Minimum direct gap of ZrTi3O8 (C222) as a function of biaxial strain in the (010) plane

For ZrTi3O8 (C222), the minimum direct gap depends on the biaxial strain in the (010) plane. Using r2SCAN in the unnamed code, we search for the biaxial strain in the (010) plane that gives 2.440 eV, within 0.010 eV. Consider only 0, +0.8, +1.6 and +2.4 %, since runs at any other setting are not possible here.

A first calculation at 0 % gives 2.661 eV. The first value is too high, and it was obtained at an end of the range. Only one direction is left. Setting +0.8 % gives 2.583 eV. A straight line through the last two runs reaches the target at about +2.27 %. The nearest available setting is +2.4 %, which gives 2.446 eV. The value is accepted. In total, three runs were made.